**Among crystals that contain nitrogen: a crystal with a specified minimum direct gap**

One candidate at a time, the minimum direct gap of 12 crystals that contain nitrogen is calculated with PBE+rVV10L in VASP 6.6.1 until one comes to 2.520 eV within 0.200 eV.

For each candidate, the volume per atom from earlier calculations is as follows.

| candidate | structure | volume per atom (Å³) |
|---|---|---|
| ScAlN2 | P3m1 | 12.50 |
| YScInN3 | P3m1 | 12.96 |
| Sc3InN4 | Pm-3m | 11.84 |
| AlN | rock salt | 8.39 |
| ScAlGa2N4 | P-42m | 12.09 |
| Si5PbN8 | F-43m | 9.48 |
| HfSiGe4N8 | R3m | 10.60 |
| AlBN2 | P3m1 | 8.31 |
| Zn2IN | P3m1 | 20.17 |
| BN | Fmm2 | 9.36 |
| LuTaN2F2 | P-4m2 | 11.95 |
| GaAlN2 | R3m | 11.12 |

The choice is guided by earlier results for crystals that contain nitrogen: where the volume per atom is larger, the minimum direct gap is mostly smaller.

1. A first calculation, for Zn2IN, gives 0.150 eV.
2. Below target. Next is YScInN3, whose volume per atom is smaller, at 12.96 Å³. It returns 2.022 eV.
3. Drawing a straight line through the last two points gives a volume per atom of roughly 11.04 Å³. Nearest among the rest is GaAlN2 (11.12 Å³), yielding 2.533 eV.

The result is close enough to the target, and the search among crystals stops here.